Here 13 crystals of four elements are searched for a formation energy of -0.870 eV/atom, within 0.100 eV/atom, with one candidate at a time calculated by vdW-DF-C09 in SIESTA.

For each candidate, earlier calculations give the volume per atom shown in the table.

```
candidate           volume per atom (Å³)
Li2SbPO6 (R-3)                      9.06
BaNa2SiSe4 (I-42m)                 27.47
Sr2OsS2O2 (Imm2)                   18.08
HfWTe2Se2 (P-6m2)                  23.47
Ba2TaAlO6 (Fm-3m)                  12.64
NbInP2Cl2 (P2/m)                   21.42
SiGePb2O8 (C2/m)                   11.51
SbAsTe2S (Cm)                      27.19
KYNb2O6 (I-42m)                    12.43
SrNb2SnO6 (P4/mmm)                 13.12
TaNb2VO10 (Pm)                     13.43
Li2BiSbS4 (P4/mmm)                 20.96
ScAlBi2O6 (R3)                     13.21
```

Earlier results for crystals of four elements show that those with a larger volume per atom mostly have a higher formation energy, which guides the choice among these candidates.

First comes Sr2OsS2O2, with a formation energy of -1.798 eV/atom. Next, because the value is too low, comes HfWTe2Se2, whose volume per atom of 23.47 Å³ is larger. Its result is -0.497 eV/atom. A straight line through the last two results puts the target at a volume per atom of about 21.92 Å³. Of those left, NbInP2Cl2 comes nearest (21.42 Å³), and it gives -0.452 eV/atom. Against expectation, NbInP2Cl2 led away from the target, so factors besides the volume per atom matter. The search continues nonetheless. Next, because the value is too high, comes Li2BiSbS4, whose volume per atom of 20.96 Å³ is smaller. Its result is -0.860 eV/atom. The crystal thus meets the target within the tolerance, and the search ended.